The aim is to find the biaxial strain in the (001) plane that brings the volume per atom of TiTa2Nb2N5 (C2/m) to 10.48 Å³, with a tolerance of 0.01 Å³. Runs were done with PBE in VASP. Calculations can be carried out at -1, -0.5, 0, +0.5 and +1 % only.

A first calculation was made at 0 %, giving 10.61 Å³.

The value so far is too high. Since stretching a crystal usually gives it more volume, the next run uses -0.5 %, which gives 10.55 Å³.

A linear estimate from the last two runs puts the target at about -1.08 %. The closest setting available, -1 %, was used and gives 10.48 Å³.

The result is close enough to the target of 10.48 Å³, and three runs were needed in total.